To see at which biaxial strain in the (001) plane TiO2 (C2/m) attains a minimum direct gap of 3.23 eV, within 0.02 eV, we run a sequence of calculations with PBE in VASP. The geometry of each crystal comes from an earlier relaxation with LDA. We should keep in mind that runs can only be made at the following settings: -3, -1.5, 0, +1.5 and +3 %.

A first run at 0 % yields 3.07 eV. The result lies below the target, and one run alone does not tell us the direction. At +3 % we get 2.89 eV. The straight line through the two most recent results crosses the target close to -2.7 %. So we run at -3 %, the nearest setting, and get 3.29 eV. Treating the last two runs as lying on a straight line, the target falls at about -2.1 %. At -1.5 %, the nearest available setting, we find 3.19 eV. So the search stops short. The results for -3 % and -1.5 %, which are adjacent settings, bracket the target of 3.23 eV, but neither is close enough. Of the two, -1.5 % comes nearer, at 3.19 eV. Drawing a straight line between them, the target would be reached at about -2.1 %.